## Adjusting strain along [110] under uniaxial stress to reach a chosen uniaxial stress in CsCl (rock salt)

Target: a uniaxial stress of 0.17 GPa for CsCl (rock salt), within 0.02 GPa. To get there, the strain along [110] under uniaxial stress is changed and each run is calculated in UPET 0.3.1 with PET-OMAD-S. Calculations are limited to -2, -1, +1 and +2 %.

Beginning with −2 %, the value comes out at −0.26 GPa. So far the value is too low. Known from physics: more stretching needs more tensile stress. Next run uses −1 % and gives −0.14 GPa. The last two runs, joined by a straight line, put the target near +1.6 %. Next is +2 %, the nearest available, with 0.24 GPa. A straight line through the last two runs reaches the target at about +1.4 %. The nearest available setting is +1 %, which gives 0.12 GPa. No setting meets the tolerance. The target of 0.17 GPa lies between the results of +1 % and +2 %, which are neighbours, but neither is close enough. Closest is +1 %, at 0.12 GPa. A straight line between the two results reaches the target at about +1.4 %.